Which of 8 crystals that contain palladium has a shear modulus of 58.2 GPa, within 2.0 GPa? I calculate the shear modulus with PBE in GPAW, one candidate at a time.

From earlier calculations I already have the formation energy for every candidate:

| candidate | formation energy (eV/atom) |
|---|---|
| PdSi (CsCl type) | −0.25 |
| PdPt (P4/mmm) | −0.02 |
| ScTaPd2Sn2 (R3m) | −0.56 |
| YZnAlPd (F-43m) | −0.62 |
| Li2PdH4 (I4/mmm) | −0.30 |
| CoPd3 (Cu3Au type) | 0.05 |
| LiPd2Sb (Heusler) | −0.60 |
| Al2Pd (antifluorite) | −0.60 |

In earlier results for crystals that contain palladium, the shear modulus was mostly higher when the formation energy was higher. This guides the search.

1. I start with LiPd2Sb, which gives 29.1 GPa.
2. That is too low, so I take a crystal with a higher formation energy next: PdSi, whose formation energy is −0.25 eV/atom. It gives 24.5 GPa.
3. The rule of thumb fails for PdSi: its result is further from the target. So the formation energy does not settle it, and I keep searching. With the value below the target, CoPd3 is tried next for its higher formation energy of 0.05 eV/atom. The result is 65.3 GPa.
4. A linear estimate from the last two results gives a formation energy of roughly 0.00 eV/atom. The closest remaining candidate is PdPt (−0.02 eV/atom), which yields 56.9 GPa.

This is the crystal I was looking for, so the search ends here.